Calculations with PBE in VASP are used to determine the biaxial strain in the (001) plane at which CsCl (CsCl type) has a volume per atom of 37.71 Å³, to within 0.06 Å³. No settings other than 0, +0.5, +1 and +1.5 % were considered in the runs.

We begin at 0 %, where the calculation yields 37.21 Å³. The current value is too low, and the physics offers a clear guide here: stretching a crystal usually gives it more volume. Following this, the search turns to +0.5 %, where the value is 37.52 Å³.

From a linear estimate based on the last two runs, the target should lie near +0.81 %. A run at the nearest available setting, +1 %, gives 37.83 Å³. It is not possible to reach 37.71 Å³ within the tolerance with the available settings. The two neighbouring settings +0.5 % and +1 % give results on either side of it, the closer being +1 % at 37.83 Å³. Taking a straight line between them, the target would correspond to about +0.81 %.

For reference, all of these runs are collected in the following table in the order they were made.

```
strain (%)	volume per atom (Å³)
0	37.21
0.5	37.52
1	37.83
```